This search looks for the shear strain between [110] and [001] at which the minimum direct gap of CaO (rock salt) equals 4.540 eV, with a tolerance of 0.004 eV. The calculations are done with r2SCAN in VASP. Results can be obtained at 0, +1.5, +3 and +4.5 %, but not at intermediate settings.

A first calculation at 0 % yields 4.564 eV. A value too high at the extreme setting leaves settings on one side only. Of these, +1.5 % comes next. Its result is 4.537 eV. This meets the tolerance. The search is complete.